The aim here is to find the pressure that gives ZrRu (CsCl type) a change in volume per atom of −3.91 % within 0.10 %. All calculations were done with PBE in CP2K. Only 2, 4, 6 and 8 GPa can be used as settings.

A first run at 4 GPa results in −2.03 %. This is above the target, and a single run does not show which way to go, so I made a second run at 6 GPa. It gives −3.01 %. A straight line through the last two runs reaches the target at about 7.8 GPa. The nearest available setting is 8 GPa, which gives −3.94 %. The value is within the tolerance, so the search was complete after three runs.